### Which share of N replaced by B gives Ti3CN2 (P-3m1) the required distance to the site's neighbours

The task is to find the share of N replaced by B at which the distance to the site's neighbours of Ti3CN2 (P-3m1) reaches 2.1660 Å, within 0.0020 Å. PBE calculations in the unnamed code provide the answer. The available runs cover 0, 5.56, 12.5 and 25 % and no settings in between.

At 25 %, the first run yields 2.2323 Å.
The search opens at the extreme end of the range, and the result there is too high. That leaves settings on one side only. We run 12.5 % next and obtain 2.1651 Å.
This is close enough to 2.1660 Å to meet the tolerance, so no further runs follow.